The target is a mean nearest-neighbour distance of 2.5638 Å for SrCu5 (P6/mmm), within 0.0070 Å. I varied the share of Cu replaced by Zn and calculated each setting with PBEsol in VASP. I can only run it at 0, 40, 60, 80 and 100 %.

The first run, at 80 %, gives 2.6542 Å. That lies above the target. A second run at 60 % was needed to find the direction. It gives 2.6426 Å. The direction was right, the distance too short. The next run, at 0 %, gives 2.5684 Å. That result meets the target within the tolerance. No further runs are needed.